What we want is the thickness of a film with (110) faces at which CdS (zinc blende) has a minimum direct gap of 2.38 eV, give or take 0.03 eV. To find it, we run HSE06@PBE calculations in GPAW 26.7.0. Just so it's clear where the structures come from, they had been relaxed with PBE beforehand, not with the method used for these values. Before guessing, remember that the setting can only be 4.2, 6.3, 8.4 and 10.5 Å, because those are the runs we are able to do.

Our first run is at 6.3 Å, and it returns 2.60 eV. That's too high, and from one run we can't tell which way to move, so the next run is at 8.4 Å. It gives 2.49 eV. Right direction, but not far enough yet. Next is 10.5 Å, further along, with 2.37 eV. That is within the tolerance, so we stop.